**A target volume per atom among crystals that contain zinc**

Among 13 crystals that contain zinc, we look for one with a volume per atom of 21.433 Å³, to within 0.800 Å³. Each candidate is calculated in turn, with PBEsol in VASP 6.6.1. The mean atomic mass is already known for every candidate, as listed below.

| candidate | mean atomic mass (u) |
|---|---|
| ZnCd2HgTe4 (Pm) | 125.1 |
| Zn3N2 (I4/mmm) | 44.8 |
| Mg5ZnO6 (C2/m) | 23.6 |
| Zn2Cd4SeS5 (P3m1) | 68.3 |
| Zn2Fe3Co3C2 (P4mm) | 49.9 |
| LuZnFeO4 (R3m) | 51.5 |
| Zn3O4 (Fd-3m) | 37.2 |
| Zn6Te5Se (C2) | 92.4 |
| ZnSnB4 (Pmmm) | 37.9 |
| CsZn4P3 (P4/mmm) | 60.9 |
| MgZn5O6 (P3m1) | 37.3 |
| ZnCdSiTe4 (I-4) | 102.3 |
| ZnInGe (half-Heusler) | 84.3 |

The choice is guided by earlier results for crystals that contain zinc, in which those with a higher mean atomic mass mostly have a larger volume per atom. We begin with Zn2Cd4SeS5, which gives 23.402 Å³. The value is too high. Going to a lower mean atomic mass, the next candidate is CsZn4P3 at 60.9 u, giving 20.688 Å³. Close enough to 21.433 Å³. This crystal is the one we were after.